## The in-plane stress of Pt7IrSi8 (Pm) as a function of biaxial strain in the (100) plane

We searched for the biaxial strain in the (100) plane that brought the in-plane stress of Pt7IrSi8 (Pm) to 5.478 GPa, to within 1.000 GPa, using r2SCAN calculations in VASP 6.6.1. Only a fixed set of settings was available for the simulations: -3, -1.5, +1.5 and +3 %.

A first calculation at -1.5 % yielded -5.422 GPa.

The value so far was too low. Since more stretching needs more tensile stress, the next run used +1.5 %, which gave 4.950 GPa. That was close enough to 5.478 GPa, and the search ended after two runs.